I wanted to know at which pressure the density of Al3AsP2 (P3m1) reaches 2.929 g/cm³, within 0.006 g/cm³. I answered this with calculations using LDA in GPAW 26.7.0. Calculations are possible at 0, 1, 2 and 4 GPa only, and at no other setting.

My first run was at 0 GPa, and the result is 2.895 g/cm³. So far the value is too low. Since pressure raises the density, I moved to 2 GPa, which gives 2.960 g/cm³.

A straight line through the last two runs reaches the target at about 1.0 GPa. The nearest setting available is 1 GPa, which gives 2.928 g/cm³. The result meets the target of 2.929 g/cm³ within the tolerance, so the search ends after three runs.